Goal: the strain along [010] under uniaxial stress that brings the band gap of Al2O3 (C2/m) to 6.92 eV, within 0.01 eV. Each run is a calculation with PBE0@PBE in GPAW. These calculations start from structures relaxed earlier with PBE. Runs are possible only at the following settings: 0, +1.5, +3 and +4.5 %.

The run at 0 % comes out at 7.00 eV. The value from the first run, taken at an end of the range, was too high. The settings left to try all lie on the same side of it. Of these, +3 % is next, with a result of 6.83 eV.

The straight line through the two latest points crosses the target at roughly +1.4 %. At +1.5 %, the nearest setting, the value is 6.92 eV. That is close enough to the target of 6.92 eV, and the search stops after three runs.